# Finding the biaxial strain in the (001) plane that gives MoSi2 (I4/mmm) the wanted minimum optical phonon frequency

I looked for the biaxial strain in the (001) plane that brings the minimum optical phonon frequency of MoSi2 (I4/mmm) to 253.08 cm⁻¹, within 2.00 cm⁻¹, using PBEsol in VASP 6.6.1. We can only run at -2, -1, 0, +1 and +2 %, which means the closest match among those is the best we can report.

The first run, at 0 %, gives 278.38 cm⁻¹. That's too high, and from one run there's no telling which way to go, so the second run is at +1 %. It gives 265.76 cm⁻¹. A straight-line fit to the last two runs points to about +2.0 %. The nearest setting is +2 %, with a result of 252.66 cm⁻¹. That sits within the tolerance of the target, so no further runs are needed. Total: three runs.